**Target strain normal to the plane for Cd3SbP (Pmm2): search over biaxial strain in the (001) plane**

The biaxial strain in the (001) plane is sought at which Cd3SbP (Pmm2) has a strain normal to the plane of -0.5 %, to within 0.1 %. The strain normal to the plane is calculated with PBEsol using VASP. Runs can be performed at -1, -0.5, +0.5 and +1 %, and at no other setting.

The first run, at -0.5 %, gives 0.5 %.

It is known that a crystal that is stretched in a plane usually gets thinner across it. As the value was too high, the search moved to +0.5 %, and the result was -0.5 %. The deviation from the target is within the tolerance. The search therefore ends.